**Progress on adjusting thickness of a film with (11-20) faces to bring the band gap of GeSe (R3m) to a target value**

We want to find the thickness of a film with (11-20) faces at which the band gap of GeSe (R3m) comes to 0.59 eV, to within 0.02 eV, using PBEsol calculations in GPAW 26.7.0. We can run the calculation at 3.9, 7.8, 11.7 and 15.7 Å, but not at settings between these values.

The search begins at 7.8 Å, with a result of 0.65 eV.

Too high, and with one run we do not know in which direction to change the setting. The second run, at 15.7 Å, gives 0.53 eV.

The target lies between the results at 7.8 Å and 15.7 Å, so the next run is at 11.7 Å, between the two. It gives 0.58 eV.

This lies close enough to the target value of 0.59 eV, so no further runs are needed.

The following table gives every run from this report, listed in the order in which it was done.

| thickness (Å) | band gap (eV) |
|---|---|
| 7.8 | 0.65 |
| 15.7 | 0.53 |
| 11.7 | 0.58 |